The question is which of 14 crystals of space group P2_1/c that contain oxygen has a maximum zone-centre phonon frequency without LO shift of 590.77 cm⁻¹, within 9.00 cm⁻¹. The maximum zone-centre phonon frequency without LO shift is calculated with MACE-MPA-0 in MACE 0.3.16, one candidate at a time.

Each candidate's mean atomic mass, which is known in advance, appears in the following table.

| candidate | mean atomic mass (u) |
|---|---|
| Ge2O3 | 39 |
| La2MgZrO6 | 49 |
| CaLa2TiO6 | 46 |
| IrWO4 | 73 |
| Sn2As2O7 | 45 |
| CaMgO4 | 21 |
| ZrGeO4 | 38 |
| La2ScInO6 | 53 |
| VWO4 | 50 |
| La2LuYO6 | 64 |
| CaLa2HfO6 | 59 |
| CaLa2ZrO6 | 51 |
| SrSc2ZrO6 | 36 |
| Sc2ZrPbO6 | 48 |

Earlier results for crystals of space group P2_1/c that contain oxygen show that those with a higher mean atomic mass mostly have a lower maximum zone-centre phonon frequency without LO shift, and this trend guided the choice. The search begins with CaLa2HfO6, which gives 640.10 cm⁻¹. The value being too high, the search turns to La2LuYO6, which has a higher mean atomic mass (64 u). Its calculated value is 589.91 cm⁻¹. Its result meets the target of 590.77 cm⁻¹ within the tolerance, which identifies it as the crystal sought.